We have 10 crystals that contain tungsten and want one with a minimum direct gap of 1.8 eV, within 0.1 eV. The minimum direct gap is calculated for one candidate at a time, with PBE using GPAW 26.7.0. These calculations start from structures that had been relaxed with rev-vdW-DF2, not with the method used for the values themselves.

For each candidate we already know the mean atomic mass, as the following table shows.

| candidate | structure | mean atomic mass (u) |
|---|---|---|
| W4Te7S | Cm | 138.4 |
| WMo3Te6Se2 | P3m1 | 116.3 |
| W2Mo2TeSe7 | P3m1 | 103.3 |
| WMoTe3S | P3m1 | 115.8 |
| WS2 | P6_3/mmc | 82.7 |
| WMoTe4 | P-3m1 | 131.7 |
| W4Te7Se | P3m1 | 142.3 |
| W3MoTe3Se5 | P3m1 | 118.8 |
| WSiAs2O8 | Pm | 40.8 |
| WMoTe2Se2 | P-6m2 | 115.5 |

Since earlier results for crystals that contain tungsten show that a higher mean atomic mass mostly goes with a smaller minimum direct gap, we can use the mean atomic mass to guide the choice.

1. The search starts with W4Te7S, which gives 0.8 eV.
2. As the value falls short of the target, a crystal with a lower mean atomic mass is chosen next. This is WS2, at 82.7 u, and the result is 1.8 eV.

This matches the target within the tolerance, so this crystal is the one we were looking for.